This page records a search among 13 crystals that contain tungsten for a density of 6.77 g/cm³ (tolerance 0.40 g/cm³). Calculations were done one by one with MACE-MPA-0 in MACE 0.3.16.

This table gives the mean atomic mass of each candidate, known before the search.

| candidate | mean atomic mass (u) |
|---|---|
| WMo (C2/m) | 139.9 |
| V2WMoO8 (P1) | 42.5 |
| NbW6 (C2/m) | 170.8 |
| RhIrW6 (Pm-3) | 174.8 |
| In2W2PC (Amm2) | 106.7 |
| ZrW4N5 (I4/m) | 89.7 |
| Cr2AlWN4 (P3m1) | 46.4 |
| ZrW2Mo (P2/m) | 138.7 |
| HfWSi4 (Cmmm) | 79.1 |
| Ta3WC4 (Pm-3m) | 96.8 |
| NbWMoSi6 (Fmm2) | 60.1 |
| TaW2Mo2C5 (P3m1) | 80.1 |
| Nb3Pd4WSi4 (Pm) | 83.4 |

I chose the next candidate using a trend from earlier results for crystals that contain tungsten: where the mean atomic mass is higher, the density is mostly higher as well.

For ZrW4N5, the first one I calculated, the density is 13.55 g/cm³.

That is too high, so next is a crystal with a lower mean atomic mass: Cr2AlWN4, with 46.4 u. It gives 8.64 g/cm³.

Since the result is above the target, I picked V2WMoO8, with a lower mean atomic mass of 42.5 u. Its result is 6.54 g/cm³.

That matches the target of 6.77 g/cm³ within the tolerance, so this crystal is the one, found after three runs.